At which share of Li replaced by K does the shear modulus of LiBr (rock salt) reach 19.0 GPa, within 0.6 GPa? I answer this question with calculations using PBEsol in VASP 6.6.1. Calculations are available only at the following settings: 0, 25, 75 and 100 %.

A first calculation at 25 % yields 13.0 GPa. The result falls short of the target. To learn which way to proceed, I ran a second calculation at 0 %, with the result 19.1 GPa. With this result inside the tolerance, no further runs are needed. The search took two runs.